I want to find which of 11 films with (001) faces that contain carbon has a density of states near the Fermi level of 1.10 states/eV per atom, within 0.02 states/eV per atom. I calculate the density of states near the Fermi level one candidate at a time with PBEsol in GPAW. Below is the mean nearest-neighbour distance of each candidate, taken from earlier calculations.

```
candidate,crystal structure,film,mean nearest-neighbour distance (Å)
WMoC(001),P2_1/c,6.0 Å,2.06
Ta2NbV2C5(001),Immm,15.3 Å,2.13
Hf2TaC3(001),Immm,14.5 Å,2.22
WC(001),Cmcm,4.5 Å,2.00
ZrMoC2(001),–,"9 Å, Mo at the surface",2.11
NbInC2(001),–,"9 Å, In at the surface",2.23
HfTa2C3(001),Cmcm,9.0 Å,2.16
TiTa2C3(001),I4/mmm,13.2 Å,2.13
Hf2TiC3(001),–,"14 Å, Ti at the surface",2.20
TaC(001),rock salt,11.1 Å,2.17
Co2C(001),Pnnm,7.1 Å,1.85
```

Among films with (001) faces that contain carbon, a larger mean nearest-neighbour distance has mostly gone with a lower density of states near the Fermi level in earlier results, so I let that guide which candidate to try. Starting with Hf2TiC3(001), I obtain a density of states near the Fermi level of 0.12 states/eV per atom. The value falls short, so the next candidate is Co2C(001), with the smaller mean nearest-neighbour distance of 1.85 Å. I get 1.10 states/eV per atom. The result is close enough to 1.10 states/eV per atom, which makes this the crystal I was after.